This section seeks the biaxial strain in the (100) plane that brings the mean nearest-neighbour distance of Al2GaInO6 (Cm) to 1.8520 Å within 0.0020 Å, using a series of PBE calculations in VASP. The set of settings at which calculations were possible is limited to -3, -1.5, 0, +1.5 and +3 %.

A first run is made at -1.5 %, giving 1.8568 Å.

The value obtained so far is too high. Since stretching a crystal usually moves its atoms apart, the next run uses -3 %, which gives 1.8467 Å. No setting satisfies the requirement. The target, 1.8520 Å, falls between the results obtained with the neighbouring settings -3 % and -1.5 %, and neither is within the tolerance. Setting -1.5 % comes nearest, with 1.8568 Å. Interpolating linearly between the two gives approximately -2.2 %.